At which biaxial strain in its plane does GaIn3Se3S (single layer) attain a maximum zone-centre phonon frequency without LO shift of 285.87 cm⁻¹, within a tolerance of 0.80 cm⁻¹? Calculations with PET-OMAD-S in UPET are used to answer this. Calculations are available only at the following settings: -1.5, -0.75, 0, +0.75 and +1.5 %.

An initial calculation at 0 % yields 294.22 cm⁻¹. As the value is too high and its dependence on the setting is not yet known, the next run is made at +0.75 %, with the result 290.09 cm⁻¹. The straight line through the two latest results crosses the target at about +1.52 %. Accordingly, the next run is made at +1.5 %, the closest available setting. It gives 286.07 cm⁻¹. The deviation from 285.87 cm⁻¹ is within the tolerance. The search is therefore complete after three runs.

The runs described above are listed below in the order in which they were performed.

```
strain (%),"max. phonon at Γ, no LO shift (cm⁻¹)"
0,294.22
0.75,290.09
1.5,286.07
```